### Finding the biaxial strain in the (0001) plane that gives MgTiO3 (R-3) a chosen strain normal to the plane

Using LAMMPS with rigid-ion Morse, we search for the biaxial strain in the (0001) plane at which the strain normal to the plane of MgTiO3 (R-3) equals -1.2 % within 0.1 %. Calculations can only be run at the following settings: -2, -1, +1 and +2 %.

The first run, at +1 %, gives -0.6 %.

Our value is too high. It is known that a crystal that is stretched in a plane usually gets thinner across it, so the search continues with +2 %. This gives -1.2 %.

As this falls within the tolerance, we stop the search, having made two runs in total.